The target is a gap between filled and empty levels of 0.38 eV, within 0.02 eV, among 10 carbon-doped crystals that contain nitrogen. Calculations with PBE in the unnamed plane-wave code were done for one candidate at a time.

Values of the distance to the site's neighbours from earlier calculations are available for all the candidates and are listed in the table.

```
candidate,crystal structure,defect,mean distance to neighbours (Å)
Si3N4,P6_3/m,"C-doped, cell of 42 atoms",1.819
ScGa2N3,P6_3mc,"C-doped, cell of 48 atoms",2.071
Al2InN3,Cmc2_1,"C-doped, cell of 36 atoms",1.982
Zr3N4,Fd-3m,"C-doped, cell of 28 atoms",2.236
Sn3N4,P6_3/m,"C-doped, cell of 28 atoms",2.125
Sc3AlGa2N6,Cm,"C-doped, cell of 36 atoms",2.146
AlGaIn2N4,Pm,"C-doped, cell of 32 atoms",2.101
InAlN2,Cm,"C-doped, cell of 36 atoms",2.046
AlN,wurtzite,"C-doped, cell of 48 atoms",1.970
Sc2InN3,Immm,"C-doped, cell of 30 atoms",2.295
```

Among carbon-doped crystals that contain nitrogen, previous results show that the gap between filled and empty levels is mostly smaller where the distance to the site's neighbours is larger, so the choice was guided by the distance to the site's neighbours.

For the first candidate, C-doped Sn3N4, the gap between filled and empty levels is 0.02 eV. As this is too low, a crystal with a smaller distance to the site's neighbours was needed, and C-doped AlN, at 1.970 Å, gives 0.38 eV. Since this is within the tolerance, the search ended here with the crystal that was being looked for, having needed two runs.